# Finding the biaxial strain in the (001) plane that gives GaInAs2 (P-4m2) the wanted strain normal to the plane

The goal is a strain normal to the plane of −0.696 % for GaInAs2 (P-4m2), within 0.100 %. We change the biaxial strain in the (001) plane and calculate the strain normal to the plane with PET-MAD-S 1.6, using UPET. You can run the calculation at -1.5, -0.75, +0.75 and +1.5 %, but at no other setting.

The first run is at −0.75 %. It gives 0.749 %. So far the result is too high. We use a known fact here: a crystal that is stretched in a plane usually gets thinner across it. This points to +1.5 %, which gives −1.509 %. A linear estimate from the last two runs gives about +0.69 %. The nearest setting available is +0.75 %. There we get −0.755 %. This is within the tolerance, so the search ends.

Here are all the runs, listed in the order in which they were done.

```
strain (%),normal strain (%)
-0.75,0.749
1.5,-1.509
0.75,-0.755
```